**Which of the crystals that contain sulfur has the wanted basal-plane lattice thermal conductivity at 300 K**

The task is to find, among 14 crystals that contain sulfur, one whose basal-plane lattice thermal conductivity at 300 K is 6.7 W/(m K) to within 1.0 W/(m K). Each candidate is calculated separately with PET-OMat-S in UPET 0.3.1. The Debye temperature of the candidates, from earlier calculations, is as follows.

```json
[
  {"candidate": "Zn3TeS2 (I-4m2)", "elastic Debye temperature (K)": 279},
  {"candidate": "Al2S3 (R-3c)", "elastic Debye temperature (K)": 541},
  {"candidate": "NaInS2 (R-3m)", "elastic Debye temperature (K)": 314},
  {"candidate": "ZnBeS2 (P-4m2)", "elastic Debye temperature (K)": 473},
  {"candidate": "K6SeS2 (I4/mmm)", "elastic Debye temperature (K)": 207},
  {"candidate": "Cd2SeS (P3m1)", "elastic Debye temperature (K)": 198},
  {"candidate": "Zn3Te2S (P3m1)", "elastic Debye temperature (K)": 242},
  {"candidate": "GaCuHg2S4 (I-4)", "elastic Debye temperature (K)": 235},
  {"candidate": "CuInS2 (I-42d)", "elastic Debye temperature (K)": 276},
  {"candidate": "MgS (wurtzite)", "elastic Debye temperature (K)": 348},
  {"candidate": "LiIrS2 (P-3m1)", "elastic Debye temperature (K)": 314},
  {"candidate": "NaIrS2 (P-3m1)", "elastic Debye temperature (K)": 305},
  {"candidate": "CdHgS2 (P3m1)", "elastic Debye temperature (K)": 187},
  {"candidate": "MgZn2SeS2 (I-4m2)", "elastic Debye temperature (K)": 314}
]
```

The choice is guided by earlier results for crystals that contain sulfur, in which a higher Debye temperature mostly comes with a higher basal-plane lattice thermal conductivity at 300 K.

The first candidate is CdHgS2, with a basal-plane lattice thermal conductivity at 300 K of 2.6 W/(m K). This is too low, so the next candidate should have a higher Debye temperature: GaCuHg2S4, with 235 K. It gives 1.3 W/(m K). Contrary to expectation, the result for GaCuHg2S4 lies further from the target. The Debye temperature is only a rough guide, and we continue. To bring the value up, we pick a crystal whose Debye temperature is higher: Zn3TeS2, at 279 K. The result is 10.1 W/(m K). A straight line through the last two results puts the target at a Debye temperature of about 262 K. Among the remaining candidates, CuInS2 comes nearest, with 276 K, and gives 7.2 W/(m K). Since this result lies within the tolerance, this crystal is the one sought.